Target minimum direct gap among crystals of four elements

Target: a minimum direct gap of 0.819 eV within 0.070 eV, among 11 crystals of four elements. Each candidate is calculated in turn with PBEsol+D3 in GPAW. Structures had been relaxed with PBEsol before these calculations.

The mean atomic mass of each candidate is already known:

| candidate | mean atomic mass (u) |
|---|---|
| MgZnHgTe3 (Imm2) | 112 |
| AlGaHgSe4 (I-4) | 88 |
| MgAlGaO4 (Imma) | 26 |
| AlGaIn2S6 (R3) | 52 |
| Cs2Pb2Br3Cl3 (P-4m2) | 103 |
| Al2GaInO6 (Pm) | 33 |
| KCuH2O2 (C2) | 23 |
| MgIn2Se2S2 (C2) | 68 |
| ZnHgPbTe3 (Imm2) | 143 |
| Zn6TeSe4S (P3m1) | 72 |
| AlGaIn2O6 (R3) | 42 |

The choice is guided by earlier results for crystals of four elements: where the mean atomic mass is higher, the minimum direct gap is mostly smaller.

1. First candidate: MgIn2Se2S2, giving 1.480 eV.
2. Since the value is too high, the search moves to a higher mean atomic mass: AlGaHgSe4 (88 u), giving 1.352 eV.
3. The result is too high, so Cs2Pb2Br3Cl3 follows, with a higher mean atomic mass of 103 u. It yields 1.554 eV.
4. With Cs2Pb2Br3Cl3, the result moves away from the target despite its mean atomic mass. The search proceeds. To bring the value down, ZnHgPbTe3 with a higher mean atomic mass (143 u) is calculated next: 0.859 eV.

The value falls inside the tolerance, so the search stops with this crystal.